Adjusting the strain along [0001] under uniaxial stress to set the mean nearest-neighbour distance of CuAu2Sn3 (P-3m1)

For CuAu2Sn3 (P-3m1), we searched for the strain along [0001] under uniaxial stress yielding a mean nearest-neighbour distance of 2.7018 Å within 0.0010 Å, with each run calculated at the PBEsol level in the unnamed plane-wave code. Runs can be carried out only at -0.75, 0, +0.75 and +1.5 %, with no intermediate settings.

We began at −0.75 %, which yields 2.6928 Å.

It is known that stretching a crystal usually moves its atoms apart. As the value reached so far is too low, the search moves to the side this points to, where 0 % gives 2.7022 Å.

The result lies close enough to 2.7018 Å to fall within the tolerance, and no further runs are needed.